## Which pressure gives the wanted mean nearest-neighbour distance for LaNbAlPbO6 (F-43m)

The mean nearest-neighbour distance of LaNbAlPbO6 (F-43m) should come to 2.0859 Å, within 0.0030 Å. The question is which pressure achieves this. Runs with MACE-MPA-0 in MACE 0.3.16 are used to find out. Settings are fixed in advance. They are 0, 5, 10 and 20 GPa, and runs are possible at these only.

The first run is at 0 GPa. It gives 2.1033 Å. The value so far is too high. It is known that pressure usually brings the atoms closer together. The next setting is therefore 10 GPa. It gives 2.0678 Å. A straight line through the last two runs reaches the target at about 4.9 GPa. The nearest available setting is 5 GPa. It gives 2.0844 Å. The target is met. The search ends here, after three runs.